Finding the pressure that gives SnS2 (Fd-3m) a set lattice parameter a

PET-MAD-S 1.6+D3(BJ) calculations in UPET 0.3.1 are used to find the pressure at which SnS2 (Fd-3m) has a lattice parameter a of 10.219 Å, to within 0.009 Å. Calculations can be done at 0, 1, 2 and 3 GPa only.

At 0 GPa the calculation gives 10.345 Å. The value so far is too high. Since pressure usually shortens the lattice parameters, the next setting is 2 GPa, which gives 10.215 Å. This is within the tolerance, so the search ends. By interpolation, 10.219 Å exactly would fall at about 1.94 GPa.